At what strain along [010] under uniaxial stress does the mean nearest-neighbour distance of WMoAsP (Pmm2) reach 2.4972 Å, within 0.0009 Å? Calculations with PET-OMat-S in UPET are used to answer this. Calculations are available only at 0, +1.5, +3 and +4.5 %.

A first calculation at +1.5 % gives 2.4990 Å.

Given that stretching a crystal usually moves its atoms apart and that the present value is too high, the next run uses 0 %. Its result is 2.4946 Å.

The results for 0 % and +1.5 %, two neighbouring settings, lie on either side of 2.4972 Å and both miss the tolerance. The best available setting is +1.5 %, giving 2.4990 Å. By linear interpolation, the target corresponds to approximately +0.9 %.